The maximum zone-centre phonon frequency without LO shift of crystals of space group Pm-3m and the search for a target value

Among 9 crystals of space group Pm-3m, a crystal with a maximum zone-centre phonon frequency without LO shift of 139 cm⁻¹ is sought, with a tolerance of 10 cm⁻¹. Each candidate is calculated in turn, using r2SCAN in VASP. For all candidates, the mean atomic mass is known in advance. It is listed in the following table.

```
candidate  mean atomic mass (u)
Sc3AlO                    35.57
MgNi3C                    42.48
Ag4Br3Cl                  88.33
LaAl6                     42.97
Cd3HgO4                   75.23
Ni4N                      49.76
Ca3BiCl3                  62.22
Sc3GaO                    44.12
Sc3InO                    53.14
```

Earlier results for crystals of space group Pm-3m show that those with a higher mean atomic mass mostly have a lower maximum zone-centre phonon frequency without LO shift. This guides the choice of candidates.

Sc3GaO is calculated first. The result is 522 cm⁻¹. Since the result lies above the target, a crystal with a higher mean atomic mass is taken next: Ag4Br3Cl, at 88.33 u, which gives 142 cm⁻¹. This value is within the tolerance. The search thus ends after two runs with this crystal.